The target for Co8SiGe3 (P-6m2) is a volume per atom of 10.886 Å³, within 0.020 Å³. The setting to find is the pressure, and PET-OMAD-S calculations in UPET are used for it. The available settings are 0, 2.5, 5 and 7.5 GPa, and no others.

The first run, at 5 GPa, gives 10.642 Å³.

We are too low at the moment. Since pressure lowers the volume per atom, 0 GPa is the sensible next step. It comes out at 10.877 Å³.

That meets the target. At 0 GPa, the value is 10.877 Å³, and the search took two runs.